### Which pressure gives the volume per atom we want for CsSnI2Cl (P4/mmm)

Goal: find the pressure that brings the volume per atom of CsSnI2Cl (P4/mmm) to 40.712 Å³, give or take 0.300 Å³. Method: MACE-MPA-0, code: MACE 0.3.16. Only 0, 1, 2 and 4 GPa are available as settings for a run.

The first run, at 0 GPa, gives 44.644 Å³. The value so far is too high. Since pressure lowers the volume per atom, the next setting to try is 1 GPa, which gives 42.462 Å³. A straight line through the last two runs reaches the target at about 1.8 GPa. The nearest setting we can use is 2 GPa, and it gives 40.710 Å³. That meets the target of 40.712 Å³ within the tolerance, so no further runs are needed.